We search 13 crystals that contain silicon for a density of 8.100 g/cm³, within 0.200 g/cm³, calculating one candidate at a time with PBEsol in VASP.

The table below gives the mean atomic mass of each candidate, which is already known.

| candidate | mean atomic mass (u) |
|---|---|
| VNiSiGe (Pmn2_1) | 52.6 |
| TiNbV2Si4 (Pmmm) | 44.4 |
| VNi2Pd3SiGe2 (Pm) | 73.4 |
| LaSi2 (P4_132) | 65.0 |
| CoIr2Si6 (I4/mmm) | 68.0 |
| Zr2Ni4PdIrSi8 (Pm) | 58.8 |
| Si3Ge4Sn (P3m1) | 61.7 |
| PdSi (CsCl type) | 67.3 |
| In2Ag2Si (Cm) | 94.7 |
| CdCo2SiO6 (P-3m1) | 35.4 |
| WSi3Pb3O12 (R3) | 56.9 |
| IrSi (P2_13) | 110.2 |
| TaWSi4 (F222) | 79.5 |

To decide which candidate to try, we rely on earlier results for crystals that contain silicon, in which those with a higher mean atomic mass mostly also have a higher density.

IrSi is calculated first, and its density is 13.836 g/cm³. The value is too high. A lower mean atomic mass should help, so we take LaSi2, whose mean atomic mass is 65.0 u, and obtain 5.012 g/cm³. A straight line through the last two results puts the target at a mean atomic mass of about 80.8 u. Of the candidates left, TaWSi4 comes nearest with 79.5 u, and it gives 9.504 g/cm³. On a straight line through the last two points, the target corresponds to a mean atomic mass of about 75.0 u. We therefore take VNi2Pd3SiGe2, whose mean atomic mass of 73.4 u is the closest left, and obtain 9.010 g/cm³. That is too high, so the next candidate should have a lower mean atomic mass: PdSi, with 67.3 u, which gives 8.099 g/cm³. The search is thus finished after five runs, since this crystal is the one we set out to find.